Calculations with PBEsol in VASP are used to find the biaxial strain in the (111) plane at which the strain normal to the plane of CeN (rock salt) comes to -0.53 %, to within 0.10 %. Calculations are available only at -1, -0.5, +0.5 and +1 %.

Starting at -1 %, the calculation gives 0.96 %.

A crystal that is stretched in a plane usually gets thinner across it, as is known. As the value so far is too high, the search continues with -0.5 %, which produces 0.48 %.

A linear estimate from the last two runs places the target at about +0.55 %. The run is made at +0.5 %, the nearest available setting, and gives -0.47 %.

This is within the tolerance of the target, and the search ends here.